# Search among crystals of space group P-3m1 that contain lead for a given density

Target: a density of 11.9 g/cm³ within 0.1 g/cm³. Candidates: 8 crystals of space group P-3m1 that contain lead. Calculations: PBEsol, VASP, one at a time. Known in advance, the mean atomic mass of every candidate:

| candidate | mean atomic mass (u) |
|---|---|
| ZnCu2PbO4 | 58 |
| Sn2PbSe3 | 114 |
| CdPb2Te3 | 152 |
| Cs3SnPb2I9 | 138 |
| Sn2PbTe3 | 138 |
| Pd2Pb3 | 167 |
| Sn2PbS3 | 90 |
| Mg2PbSe2S | 74 |

Trend for crystals of space group P-3m1 that contain lead from earlier results: higher mean atomic mass, mostly higher density. The candidates are chosen accordingly.

First, Mg2PbSe2S. Result: 5.6 g/cm³.

Below the target, so the choice moves to a higher mean atomic mass. Pd2Pb3 (167 u) gives 12.0 g/cm³.

This crystal is the one sought, and the search ends.